The question here is simple: which thickness of a film with (001) faces gives BaCl2 (Pnma) a minimum direct gap of 5.71 eV, to within 0.04 eV? We answer it step by step with r2SCAN calculations in VASP. Only the following settings are available for the runs: 4.7, 9.4, 14 and 18.7 Å.

Starting at 9.4 Å, we obtain 6.01 eV. Since the result is too high and one point tells us nothing about the direction, we add a run at 4.7 Å. This gives 6.50 eV. We moved in the wrong direction. Going to the other side, at 14 Å, gives 5.82 eV. That step was in the right direction but fell short, so we continue to 18.7 Å, which gives 5.71 eV. That is close enough to the target of 5.71 eV, and we can stop.